# Crystals that contain strontium screened by formation energy

The aim was to find which of 15 crystals that contain strontium had a formation energy of -1.3080 eV/atom, within 0.1000 eV/atom. The formation energy was calculated with MACE-MPA-0 in MACE, one candidate at a time.

Before the search, the volume per atom of each candidate was known from earlier calculations. The values were these.

<table>
<tr><th>candidate</th><th>volume per atom (Å³)</th></tr>
<tr><td>SrTiNi2Sb2 (R3m)</td><td>21.686</td></tr>
<tr><td>Sr2RuSnO6 (I4/m)</td><td>13.238</td></tr>
<tr><td>SrSnS2 (Pmm2)</td><td>27.037</td></tr>
<tr><td>BaSrZrSnO6 (I4/mmm)</td><td>14.693</td></tr>
<tr><td>Ba2Na3SrP3 (Amm2)</td><td>27.608</td></tr>
<tr><td>Sr2TaBiO6 (P2_1/c)</td><td>15.249</td></tr>
<tr><td>SrGe2 (I4/mmm)</td><td>29.405</td></tr>
<tr><td>SrZrTi2O6 (P4/mmm)</td><td>11.823</td></tr>
<tr><td>SrGeS3 (R32)</td><td>24.152</td></tr>
<tr><td>BaSrPb2O6 (Fm-3m)</td><td>16.118</td></tr>
<tr><td>BaSrPb2O6 (P4/mmm)</td><td>16.103</td></tr>
<tr><td>Sr2AuAs (Heusler)</td><td>28.308</td></tr>
<tr><td>Sr4ZrHf2NbO12 (I4/mmm)</td><td>14.188</td></tr>
<tr><td>SrPbP (P-6m2)</td><td>29.554</td></tr>
<tr><td>Sr2SnPbO6 (Fm-3m)</td><td>14.845</td></tr>
</table>

For crystals that contain strontium, earlier results showed that the formation energy was mostly higher where the volume per atom was larger. The search made use of this.

The search started with Sr2AuAs, for which the result was -0.9641 eV/atom.

A result that high called for a smaller volume per atom. The next candidate, SrSnS2, with a volume per atom of 27.037 Å³, gave -1.2829 eV/atom.

This crystal met the tolerance, and the search stopped after two runs.